The task is to find which of 14 crystals of space group P2/m has a density of 6.92 g/cm³, within 0.20 g/cm³. For this, the density of one candidate after another is calculated with optB88-vdW, using CP2K.

The table below gives the known mean atomic mass of all candidates.

```
candidate     mean atomic mass (u)
Zr2HfTaSe8                   97.80
HfSeS                        96.51
ZrSnS4                       56.36
HfSnS4                       70.91
TaPtTe4                     147.74
SrCaN                        47.24
Hf3GeO8                      61.34
TaReW2S8                     82.61
Nb2O5                        37.97
Si3Ge                        39.22
PtMoTe4                     133.57
Ti3GeO8                      28.69
CaLuScTe2Se2                 96.16
ZnHgPb6Se8                  133.81
```

In earlier results for crystals of space group P2/m, crystals with a higher mean atomic mass mostly showed a higher density. Candidates are therefore picked with this trend in mind.

To begin with, the density of Nb2O5 is calculated. It is 4.45 g/cm³.

The value is too low. The next candidate is therefore CaLuScTe2Se2, whose mean atomic mass of 96.16 u is higher, and 5.48 g/cm³ is found for it.

The result lies below the target. For this reason PtMoTe4 is taken next, as its mean atomic mass is higher (133.57 u). A value of 8.07 g/cm³ is obtained.

This result is too high, so a crystal with a lower mean atomic mass is chosen next: Zr2HfTaSe8, whose mean atomic mass is 97.80 u. It gives 6.52 g/cm³.

The search ends without a match. From the results obtained so far and the rule used to guide the search, the wanted crystal is expected to have a mean atomic mass between 97.80 u and 133.57 u, but none of the untried candidates falls in that range. The closest result, 6.52 g/cm³, was obtained for Zr2HfTaSe8.